For ZrMoN2 (P-6m2), the density depends on biaxial strain in the (0001) plane. The aim is a value of 8.305 g/cm³, within 0.020 g/cm³. The calculations are done with LDA in VASP. The settings at which a calculation may be performed are restricted to 0, +1, +2 and +3 %.

Start at +2 %. The result is 8.076 g/cm³. So far the result was too low. It is known that stretching a crystal usually lowers its density. That pointed to +1 % as the next setting. The run gave 8.194 g/cm³. Draw a straight line through the last two results. It meets the target near +0.1 %. The closest setting is 0 %, which gives 8.319 g/cm³. The target is 8.305 g/cm³, and this is within the tolerance. We stop here.